We search among 14 crystals of space group R3 for a crystal with a minimum direct gap of 3.805 eV, within 0.200 eV. We calculate the minimum direct gap for one candidate at a time with PBE0 in VASP 6.6.1. The crystal structures come from a prior relaxation with PBEsol.

The table below lists the mean atomic mass, which we know in advance for all candidates.

| candidate | mean atomic mass (u) |
|---|---|
| TiFe2PbO6 | 46.3 |
| ZrTiZn2O6 | 36.6 |
| ScAlGa2O6 | 30.7 |
| Sc3GaO6 | 30.1 |
| Y3ScO6 | 40.8 |
| Li2NbBiO6 | 41.2 |
| Li2VBiO6 | 37.0 |
| GaIn3O6 | 51.0 |
| Ge3Sn3N8 | 49.0 |
| ScAl2InSe6 | 68.8 |
| LaSc2AlO6 | 35.2 |
| Hf3Ge3N8 | 61.8 |
| Al3GaO6 | 24.7 |
| YSc2AlO6 | 30.2 |

The choice of candidates follows a trend seen in earlier results for crystals of space group R3. In these, a higher mean atomic mass usually comes with a smaller minimum direct gap. For Y3ScO6, the first candidate, the calculation gives 6.908 eV. The value exceeds the target. We therefore choose Hf3Ge3N8, whose mean atomic mass is higher at 61.8 u, and obtain 3.349 eV. This is too low, so we turn to a crystal with a lower mean atomic mass: GaIn3O6, with a mean atomic mass of 51.0 u, gives 3.776 eV. This crystal is therefore the one we look for, and the search ends.